Finding a crystal with a given effective electron mass among crystals of space group R3m

Which of 14 crystals of space group R3m has an effective electron mass of 0.27 mₑ, within 0.06 mₑ? We calculate the effective electron mass one candidate at a time with PBE in Quantum ESPRESSO.

The table below lists the band gap for each candidate, as known from earlier calculations.

| candidate | band gap (eV) |
|---|---|
| K2TaNbO6 | 2.30 |
| Mg3Zn4Se5S2 | 1.45 |
| ScAl2In2N5 | 1.08 |
| Zr2Co2SbAs | 1.07 |
| YAlN2 | 1.77 |
| BaTiO3 | 2.62 |
| Mg2ZnCdO4 | 1.38 |
| CsGeI3 | 1.01 |
| Sc3InBN5 | 0.80 |
| MgCd3SeS3 | 0.95 |
| Si7GeC8 | 1.68 |
| SrTiO3 | 2.19 |
| Mg2Hg3SeS4 | 0.32 |
| Zn2Cd2Te3Se | 0.44 |

The choice is guided by earlier results for crystals of space group R3m: where the band gap is larger, the effective electron mass is mostly larger as well. We start with Si7GeC8, which gives 0.50 mₑ. Above target, so we choose a smaller band gap. Mg2ZnCdO4 (1.38 eV) gives 0.24 mₑ. That matches the target of 0.27 mₑ, and the search among crystals stops here.